## A target minimum direct gap among films with (110) faces

Among 10 films with (110) faces, which one has a minimum direct gap of 1.608 eV, within 0.200 eV? We calculate the minimum direct gap one candidate at a time with PBEsol in the unnamed code.

The earlier calculations give us the mean nearest-neighbour distance of every candidate, as the table shows:

```
candidate      crystal structure    film  mean nearest-neighbour distance (Å)
GaP(110)             zinc blende  13.5 Å                                 2.34
Sc3In2N5(110)               C2/m   9.1 Å                                 2.11
BeTe(110)            zinc blende   9.9 Å                                 2.39
MgF2(110)                 rutile  16.4 Å                                 1.97
Sc2Si2O7(110)               C2/m   5.1 Å                                 1.71
Pb2SeS(110)                 P2/m   7.4 Å                                 2.74
K2NaAlF6(110)              Fm-3m   8.6 Å                                 2.02
CuI(110)             zinc blende  14.8 Å                                 2.54
AlGaInP3(110)             C222_1   5.3 Å                                 2.36
Ga2AsP(110)                I-42d   9.8 Å                                 2.36
```

Among earlier results for films with (110) faces, those with a larger mean nearest-neighbour distance mostly have a smaller minimum direct gap, so that is what guides the choice here.

We start with Sc2Si2O7(110), and its minimum direct gap comes out as 3.772 eV. The result is too high, so a crystal with a larger mean nearest-neighbour distance comes next: K2NaAlF6(110), with a mean nearest-neighbour distance of 2.02 Å. It gives 5.495 eV. The result for K2NaAlF6(110) moved away from the target, against the rule of thumb, so the mean nearest-neighbour distance isn't the whole story. Still, the search goes on. We're above the target, so we pick CuI(110), whose mean nearest-neighbour distance of 2.54 Å is larger. That gives 1.492 eV. So this is the crystal we were looking for.